For GaCuSe2 (I-42d), I searched for the pressure that gives a lattice parameter a of 5.567 Å within 0.005 Å, using calculations with PBE in the unnamed code. Only 0, 1, 2, 3 and 4 GPa could be used as settings in my runs.

I started at 0 GPa and got 5.673 Å. Because pressure usually shortens the lattice parameters, and my value was too high, I tried 1 GPa next and obtained 5.641 Å. From a linear estimate based on the last two runs, the target should be at about 3.3 GPa. I ran the closest available setting, 3 GPa, and got 5.588 Å. Using the last two runs for a linear estimate, I expected the target at roughly 3.8 GPa. At 4 GPa, the closest setting I had, the result was 5.564 Å. The result is within the tolerance, which ended the search after four runs.

Here are all the runs described above, in the order in which I carried them out.

```
pressure (GPa)  a (Å)
0               5.673
1               5.641
3               5.588
4               5.564
```